# Search for a specific mean nearest-neighbour distance among crystals of space group P4_2/nmc

The question is which of 8 crystals of space group P4_2/nmc has a mean nearest-neighbour distance of 2.636 Å, within 0.020 Å. The mean nearest-neighbour distance was calculated for one candidate at a time, with r2SCAN in VASP. The candidates and their known mean atomic masses are as follows.

| candidate | mean atomic mass (u) |
|---|---|
| Sn2OF2 | 58.28 |
| Cd3As2 | 97.41 |
| SnO2 | 50.24 |
| HfO2 | 70.16 |
| Zn3Sb2 | 87.93 |
| Zn3As2 | 69.20 |
| TiSe2 | 68.60 |
| Zn3P2 | 51.62 |

Among crystals of space group P4_2/nmc, a higher mean atomic mass has generally gone together with a larger mean nearest-neighbour distance in earlier results. The selection here is guided accordingly.

1. The calculation for Sn2OF2, the first candidate, gives 2.228 Å.
2. That is too low, so the next candidate should have a higher mean atomic mass: Zn3Sb2, at 87.93 u. It gave 2.632 Å.

With this result, the crystal sought has been found, after two runs.